This search concerns 13 crystals that contain magnesium, of which one with a transverse speed of sound within 0.200 km/s of 2.252 km/s is to be found. Each candidate is evaluated separately in SIESTA 5.4.2 with PW91.

The mean atomic mass of each candidate is already known and is listed below.

| candidate | structure | mean atomic mass (u) |
|---|---|---|
| MgSiN2 | I-42d | 20.10 |
| KMgAs | P4/nmm | 46.11 |
| MgO | rock salt | 20.15 |
| KMgBi | P4/nmm | 90.79 |
| MgSe | rock salt | 51.64 |
| Mg2CdSb2 | P-3m1 | 80.91 |
| MgZnIn4O8 | F-43m | 48.35 |
| Mg3TeSeS | P3m1 | 51.92 |
| Mg3P2 | P-3m1 | 26.97 |
| MgSnN2 | R3m | 42.76 |
| MgCdAsCl | P-6m2 | 61.77 |
| Li2MgPb | P6_3/mmc | 61.35 |
| MgTe | zinc blende | 75.95 |

For crystals that contain magnesium, earlier results indicate that the transverse speed of sound is mostly lower where the mean atomic mass is higher. The candidates are chosen on this basis.

A first calculation for MgZnIn4O8 gave a transverse speed of sound of 3.064 km/s.

To bring the value down, the search moved to a higher mean atomic mass: MgCdAsCl, with 61.77 u, gave 2.020 km/s.

A straight line through the last two results put the target at a mean atomic mass of about 58.79 u. Of the remaining candidates, Li2MgPb came nearest (61.35 u) and gave 2.157 km/s.

This crystal reproduces 2.252 km/s within the tolerance and is therefore the one that was looked for.